The task is to find, among 13 crystals of three elements, one with a transverse speed of sound of 3.421 km/s within 0.090 km/s. Candidates are calculated one by one with PET-OMAD-S in UPET.

The volume per atom of each candidate is known from earlier calculations and is listed below.

```
candidate	volume per atom (Å³)
CuPtMo6 (Pm-3)	14.797
Pb2SeS (P4/mmm)	27.112
BaNaAl8 (Cmmm)	22.087
LuAsO4 (I4_1/amd)	13.055
Ta5MoN6 (Pmm2)	10.510
Ba3MgS4 (Pm-3m)	29.266
GaInSe2 (P4/mmm)	22.469
Lu3InN4 (I4/mmm)	12.713
AlGa2Sb3 (I-4m2)	28.719
Al2RhRu (P4/mmm)	13.103
Ga3InN4 (I4/mmm)	10.312
LuBS3 (R-3c)	20.569
TiCoSi (Pnma)	12.629
```

For crystals of three elements, earlier results link a larger volume per atom to a lower transverse speed of sound in most cases. The choice of the next candidate follows this trend.

The search starts with TiCoSi, which gives 3.989 km/s. To lower the result, a crystal with a larger volume per atom is taken: LuBS3 (20.569 Å³). Its result is 2.229 km/s. A straight line through the last two results puts the target at a volume per atom of about 15.191 Å³. Of the crystals left, CuPtMo6 comes nearest (14.797 Å³) and gives 2.972 km/s. This is too low, so the next candidate has a smaller volume per atom: Lu3InN4, at 12.713 Å³. It gives 3.316 km/s. No untried candidate has a volume per atom between 12.629 Å³ and 12.713 Å³, the range in which the results and the search rule place the wanted crystal. The search therefore stops without a find. Of the crystals computed, Lu3InN4 came closest, at 3.316 km/s.